### A target formation energy among crystals that contain gallium

The goal is to find, among 9 crystals that contain gallium, one with a formation energy of -0.96 eV/atom to within 0.09 eV/atom. We compute the formation energy candidate by candidate, using PBEsol in Quantum ESPRESSO. Already known for each candidate is its mean atomic mass, shown below.

| candidate | mean atomic mass (u) |
|---|---|
| ZnGaAuO4 (R3m) | 56.6 |
| GaInAs2 (P-4m2) | 83.6 |
| GaInP2 (P-4m2) | 61.6 |
| Sr2GaSbO6 (Fm-3m) | 46.3 |
| AlGaInBiSb4 (I-4) | 113.4 |
| Sc2Ga3InN6 (Pm) | 41.5 |
| AlGa6Sb4N3 (R3m) | 69.6 |
| Sc2GaInO6 (R-3) | 37.0 |
| AlGaIn2B2As6 (Cm) | 66.5 |

So for crystals that contain gallium, earlier results say the mean atomic mass and the formation energy mostly rise together. A higher mean atomic mass tends to mean a higher formation energy, and we pick on that basis.

1. First up is Sc2GaInO6, at -2.66 eV/atom.
2. This undershoots. The search turns to AlGa6Sb4N3, whose mean atomic mass is higher at 69.6 u. The result is 0.14 eV/atom.
3. Taking a straight line through the last two results, the target lands at a mean atomic mass near 56.8 u, so we try ZnGaAuO4, at 56.6 u, and get -1.00 eV/atom.

That matches -0.96 eV/atom, so the search ends here after three runs.